Which of 10 crystals of space group Pmm2 that contain phosphorus has a shear modulus of 29.1 GPa, within 0.7 GPa? I calculate the shear modulus with r2SCAN in VASP, one candidate at a time.

Earlier calculations give the mean nearest-neighbour distance of each candidate, listed in the table below.

\begin{tabular}{lr}
\hline
candidate & mean nearest-neighbour distance (Å) \\
\hline
Mg3AsP & 2.61 \\
AlInAsP & 2.45 \\
Ga4As3P & 2.41 \\
In4Sb3P & 2.70 \\
Al4As3P & 2.42 \\
In4As3P & 2.60 \\
Al4SbAs2P & 2.44 \\
In4SbP2N & 2.41 \\
GaInAsP & 2.46 \\
Ga4Sb3P & 2.51 \\
\hline
\end{tabular}

Earlier results for crystals of space group Pmm2 that contain phosphorus show that those with a larger mean nearest-neighbour distance mostly have a lower shear modulus. I use this to guide my choice. My first calculation is for Ga4As3P, and it gives 50.8 GPa. Since the value is too high, I choose a crystal with a larger mean nearest-neighbour distance, namely In4Sb3P at 2.70 Å. Its result is 24.7 GPa. The value falls short of the target, so I move to Mg3AsP, whose mean nearest-neighbour distance of 2.61 Å is smaller. The calculation gives 34.1 GPa. Here the search comes to an end with no crystal found. Everything I have computed, read together with the rule I followed, points to a mean nearest-neighbour distance between 2.61 Å and 2.70 Å. None of the candidates I have left untried lies there. The closest value came from In4Sb3P, with 24.7 GPa.